Question: at which strain along [010] under uniaxial stress does the minimum direct gap of Ca2Si (Pnma) reach 0.712 eV, within 0.008 eV? Calculations with r2SCAN in VASP 6.6.1 answer it. Runs are available only at -3, -2, -1 and 0 %.

First run: 0 %, giving 0.539 eV. First run: extreme setting, value too low. Remaining settings lie on one side. Run at −2 % gives 0.651 eV.

A linear estimate from the last two runs puts the target at about −3.1 %. The next run is at −3 %, the nearest setting. Result: 0.707 eV. This meets the target of 0.712 eV. No further runs.